Here the question is which of 11 crystals that contain ruthenium reaches a volume per atom of 9.63 Å³, within 0.30 Å³. The candidates are calculated with PBE in VASP 6.6.1, one at a time.

For each candidate we already know the mean atomic mass, as the following table shows.

\begin{tabular}{lr}
\hline
candidate & mean atomic mass (u) \\
\hline
Cu5Au8Ru7 (P1) & 130.05 \\
KRu (I4/mmm) & 70.08 \\
InRu2 (P4/mmm) & 105.65 \\
Al4Ru3 (I4/mmm) & 58.73 \\
HgRu2Ge2 (I4/mmm) & 109.60 \\
Rh2Ru (P4/mmm) & 102.30 \\
InRu2 (F-43m) & 105.65 \\
PdRu2B4 (Immm) & 50.26 \\
Pd3RuTe2 (P-3m1) & 112.59 \\
Ru3B2 (P6\_3/mmc) & 64.97 \\
Hg2Ru2O7 (Fd-3m) & 65.03 \\
\hline
\end{tabular}

In earlier results for crystals that contain ruthenium, the mean atomic mass and the volume per atom have mostly risen together, so that a higher mean atomic mass usually means a larger volume per atom. We follow this pattern when choosing the next candidate. First we calculate InRu2 (F-43m) and obtain 18.61 Å³. Too high. Al4Ru3, with a lower mean atomic mass of 58.73 u, comes next. It yields 13.75 Å³. This is above the target. A lower mean atomic mass should help. PdRu2B4 has a mean atomic mass of 50.26 u, and its result is 9.59 Å³. That is close enough to 9.63 Å³, and the search ends with this crystal.